Searching among crystals of the CdI2 type for a crystal with a chosen maximum zone-centre phonon frequency without LO shift

The aim is to find which of 10 crystals of the CdI2 type has a maximum zone-centre phonon frequency without LO shift of 335.75 cm⁻¹, within 10.00 cm⁻¹, calculating one candidate at a time with r2SCAN+D3(BJ) in VASP. From earlier calculations, bulk modulus is already known for each candidate:

```
candidate  bulk modulus (GPa)
HfSe2                      35
SnSe2                      33
SiO2                      103
SiSe2                      41
ZrTe2                      27
SiS2                       48
ZrS2                       38
TiTe2                      33
TiSe2                      38
ZrSe2                      35
```

For crystals of the CdI2 type, earlier results indicate that maximum zone-centre phonon frequency without LO shift is mostly higher where bulk modulus is higher. The search uses this to pick candidates.

The search begins with SnSe2, which gives 250.91 cm⁻¹. Since the result is too low, SiSe2 is chosen next for its higher bulk modulus of 41 GPa, and it gives 473.55 cm⁻¹. Too high. Next is HfSe2, whose bulk modulus of 35 GPa is lower, with a result of 222.96 cm⁻¹. The value lies below the target. A candidate with a higher bulk modulus is needed. ZrS2, at 38 GPa, gives 330.37 cm⁻¹. This crystal is the one that was looked for, and the search ends here.